# The formation energy of crystals that contain bismuth: a search for a given value

To identify which of 10 crystals that contain bismuth reaches a formation energy of −1.34 eV/atom within 0.02 eV/atom, the formation energy is calculated candidate by candidate with PBE+D3(BJ) as implemented in GPAW.

Known values of the mean atomic mass for the candidates are collected in the following table.

```
candidate       structure  mean atomic mass (u)
Sc2Bi2As3I3          C2/m                   111
GeSnBi4Se8             Cm                   119
NbBi2SbF2           P-6m2                   112
GaInBi4Sb2Te12         Pm                   140
Bi2BrClO2          P2_1/m                    94
InBiSe3              C2/m                   112
BiSbTeSe2            P2/m                   123
GaInBiAs             Pmm2                   117
BiSeS                C2/m                   107
Bi2Sb2Te5Se          P2/m                   138
```

In earlier results for crystals that contain bismuth, crystals with a higher mean atomic mass were mostly found to have a higher formation energy, and this was taken into account in choosing the next candidate.

A value of −0.71 eV/atom is found for the first candidate, NbBi2SbF2.

The value is too high, and Bi2BrClO2, having a lower mean atomic mass of 94 u, is therefore examined. It gives −1.34 eV/atom.

The target of −1.34 eV/atom is reached within the tolerance, and the search was completed after two runs with this crystal.